**Which biaxial strain in the (11-20) plane gives the wanted density for MoSe2 (P6_3/mmc)**

At which biaxial strain in the (11-20) plane does the density of MoSe2 (P6_3/mmc) equal 6.76 g/cm³, within 0.02 g/cm³? Calculations with rVV10 in the unnamed plane-wave code settle it. Only -1.5, 0, +1.5 and +3 % can be used. Other settings are not available for runs.

First run: at 0 %, the value is 6.59 g/cm³.

So far the result is too low. Since stretching a crystal usually lowers its density, the search moves to -1.5 %. That run gives 6.75 g/cm³.

This is within the tolerance. The search ends.